## Finding the biaxial strain in the (0001) plane that gives Lu2O3 (P-3m1) a chosen band gap

We want to know at which biaxial strain in the (0001) plane the band gap of Lu2O3 (P-3m1) reaches 3.95 eV, within 0.01 eV. We answer this with PW91 calculations in GPAW 26.7.0. The structures were not relaxed with the method used for these calculations. They come from an earlier relaxation with PBEsol. Runs are available at -1.5, -0.75, 0, +0.75 and +1.5 % and at no other settings.

We begin at 0 % and obtain 3.93 eV.

The result is too low, but a single run says nothing about which way to go. A second run at +1.5 % gives 3.90 eV.

Drawing a straight line through the last two points puts the target near -1.00 %. We run the closest available setting, -0.75 %, and obtain 3.95 eV.

That is within the tolerance, and the search stops here, after three runs in total.

All runs discussed so far are collected in the following table, in the order they were carried out.

| strain (%) | band gap (eV) |
|---|---|
| 0 | 3.93 |
| 1.5 | 3.90 |
| -0.75 | 3.95 |